The question is which biaxial strain in the (0001) plane brings the strain normal to the plane of Mg2AsCl (R3m) to 1.45 %, within 0.30 %. Runs with LAK in VASP are used to find it. The available runs cover the settings -3, -1.5, +1.5 and +3 %. No other setting can be run.

At -3 %, the result is 3.12 %. The value obtained so far was too high. It is known that a crystal that is stretched in a plane usually gets thinner across it. The next run therefore used -1.5 %, on the side this points to. It gave 1.50 %. With this result, the target of 1.45 % is met within the tolerance. The search is complete.